**Finding the pressure at which HfSn3O8 (Pmmm) reaches a target lattice parameter c**

To find the pressure at which the lattice parameter c of HfSn3O8 (Pmmm) is 7.267 Å, within 0.004 Å, I ran a series of calculations with PBEsol in VASP 6.6.1. Bear in mind that the calculations can be set up at 0, 1.5, 3, 4.5 and 6 GPa and at no other settings.

At 4.5 GPa, the first calculation came out at 7.210 Å.

The value so far was too low, and since pressure usually shortens the lattice parameters, the next setting had to lie on the side that corrects this. I chose 3 GPa, which gave 7.228 Å.

On a straight line through the previous two points the target falls at about -0.3 GPa. Taking the nearest setting, 0 GPa, gave 7.266 Å.

Since this lies within the tolerance, the search was complete after three runs.